# A target ionisation energy among films with (100) faces

Among 13 films with (100) faces, the aim is to find one with an ionisation energy of 5.3 eV, within 0.1 eV, by calculating the ionisation energy with optB88-vdW in SIESTA 5.4.2 for one candidate after another. All structures had first been relaxed with PBEsol. Values of the band gap for all candidates are available from earlier calculations and appear below.

<table>
<tr><th>candidate</th><th>crystal structure</th><th>film</th><th>band gap (eV)</th></tr>
<tr><td>Sr2ZrHfO6(100)</td><td>I4/m</td><td>8.6 Å</td><td>3.74</td></tr>
<tr><td>Sc2GeTe2Se2(100)</td><td>Imm2</td><td>8.4 Å</td><td>0.49</td></tr>
<tr><td>ZrO2(100)</td><td>Pca2_1</td><td>13.1 Å</td><td>3.52</td></tr>
<tr><td>LaNbSi2O8(100)</td><td>I-4m2</td><td>6.9 Å</td><td>2.52</td></tr>
<tr><td>GeSnO4(100)</td><td>P-42_1m</td><td>6.9 Å</td><td>1.72</td></tr>
<tr><td>GaIn2As3(100)</td><td>I-4m2</td><td>6.3 Å</td><td>0.34</td></tr>
<tr><td>BaZnSO(100)</td><td>Cmcm</td><td>7.8 Å</td><td>2.27</td></tr>
<tr><td>LiBiTeSe(100)</td><td>Pmn2_1</td><td>6.7 Å</td><td>0.57</td></tr>
<tr><td>AlIn2As3(100)</td><td>I-4m2</td><td>8.4 Å</td><td>1.14</td></tr>
<tr><td>HfGeO4(100)</td><td>Cmmm</td><td>6.5 Å</td><td>1.64</td></tr>
<tr><td>GaIn4P5(100)</td><td>Imm2</td><td>6.1 Å</td><td>0.60</td></tr>
<tr><td>SrZrO3(100)</td><td>Pnma</td><td>8.7 Å</td><td>3.56</td></tr>
<tr><td>MgZnHg3Te5(100)</td><td>Imm2</td><td>9.1 Å</td><td>1.26</td></tr>
</table>

For films with (100) faces, earlier results indicate that the ionisation energy is mostly higher where the band gap is larger. The search uses this as a guide.

First comes LiBiTeSe(100), with an ionisation energy of 5.0 eV. The value falls short, so the choice falls on a larger band gap: GaIn4P5(100) (0.60 eV) yields 5.3 eV. Since this is within the tolerance of the target value, this crystal is the one that was looked for, found after two runs.